Tuning the phonon-limited electron mobility at 300 K normal to the strained plane of BAs (zinc blende) through the biaxial strain in the (001) plane

The phonon-limited electron mobility at 300 K normal to the strained plane of BAs (zinc blende) should come to 435.6 cm²/(V s), within 3.0 cm²/(V s). Runs with PBEsol in Quantum ESPRESSO search for the biaxial strain in the (001) plane that gives it. The mobility also draws on other calculations: HSE06 bands from VASP, and GGA electron–phonon couplings from Quantum ESPRESSO. Calculations can be done at 0, +1, +2 and +3 % and at no other settings.

The first run, at 0 %, gives 1334.4 cm²/(V s). Because the first run already sits at the end of the available range and its result is too high, the search continues on the one remaining side with +1 %, which yields 446.9 cm²/(V s).

Still short of the target, the search goes further to +2 %: 437.3 cm²/(V s). That is close enough to the target of 435.6 cm²/(V s), and the search stops after three runs.